# Search over biaxial strain in the (001) plane for a target minimum direct gap in BaSiO3 (Amm2)

Using PBEsol in ABINIT, the biaxial strain in the (001) plane is varied until the minimum direct gap of BaSiO3 (Amm2) lies within 0.03 eV of 3.14 eV. Only the settings -2, -1, 0, +1 and +2 % were available for the runs.

Starting at 0 %, the calculation gives 3.43 eV. Since the value is above the target and a single run gives no direction, a second run follows at +2 %, giving 3.15 eV. That result lies close enough to 3.14 eV, so no further run is needed.